Using the unnamed code with PBE, we search for the biaxial strain in the (010) plane at which TiSiO4 (Cmmm) reaches a mean nearest-neighbour distance of 1.847 Å, within 0.001 Å. Calculations are available only at the following settings: 0, +0.5, +1 and +1.5 %.

We start at +1.5 % and obtain 1.862 Å. The value so far is too high. Since stretching a crystal usually moves its atoms apart, the next setting should lie on the side this indicates, so we try +1 %. It gives 1.854 Å.

If we draw a straight line through the last two results, it meets the target near +0.56 %. We run at +0.5 %, the closest setting available, and obtain 1.847 Å. The search therefore ends after three runs, since the result is within the tolerance.